This section shows how to search a set of 8 crystals that contain nickel for a longitudinal speed of sound of 3.72 km/s, within 0.10 km/s. The longitudinal speed of sound of each candidate is calculated in turn with SevenNet-0+D3(BJ) in SevenNet.

We start from earlier calculations, which provide the volume per atom of each candidate. The following table summarizes them.

| candidate | volume per atom (Å³) |
|---|---|
| Rb2NiO2 (I4/mmm) | 22.48 |
| TiNiGe (half-Heusler) | 14.76 |
| TiNiSn (half-Heusler) | 16.88 |
| Sr2NiSeO6 (I4/m) | 11.75 |
| TiNiSi (half-Heusler) | 13.97 |
| Rb3KNi2O4 (Amm2) | 21.79 |
| RbK3Ni2O4 (Amm2) | 20.47 |
| K2NiO2 (I4/mmm) | 19.72 |

Among crystals that contain nickel, a larger volume per atom has mostly gone together with a lower longitudinal speed of sound in earlier results. This helps us decide which candidate to try next.

A first calculation is made for TiNiSi. The result is 6.41 km/s.

The result exceeds the target. Following the rule of thumb, we move to a larger volume per atom and calculate Rb2NiO2, whose volume per atom is 22.48 Å³. The result is 3.24 km/s.

From a straight line through the last two results we estimate a volume per atom of about 21.19 Å³. The best match among the remaining crystals is Rb3KNi2O4 (21.79 Å³), for which we find 3.47 km/s.

A straight line through the last two results places the target at a volume per atom of about 21.04 Å³. Of the remaining candidates, RbK3Ni2O4 comes nearest, with 20.47 Å³, and it gives 3.92 km/s.

In summary, the search closes without a result. The results so far and the guiding rule point to a volume per atom between 20.47 Å³ and 21.79 Å³, but no untried candidate lies in that range. Across four runs, the closest value was 3.92 km/s, obtained for RbK3Ni2O4.